At which share of Ni replaced by Al does the lattice parameter a of NiPd (R-3m) come to 2.6369 Å, to within 0.0010 Å? Calculations with LDA in VASP are used to find out. Runs are limited to 0, 6.25, 12.5 and 25 %.

The search starts at 25 %, with a result of 2.6510 Å. Starting from an end setting gave a result that is too high. The search therefore proceeds in the one direction left open, to 12.5 %, where the result is 2.6394 Å. The change was in the right direction but too small. A run further on, at 6.25 %, yields 2.6367 Å. This is within the tolerance, and the search ends. Interpolated between the calculated settings, the point at which the value equals 2.6369 Å lies at about 6.71 %.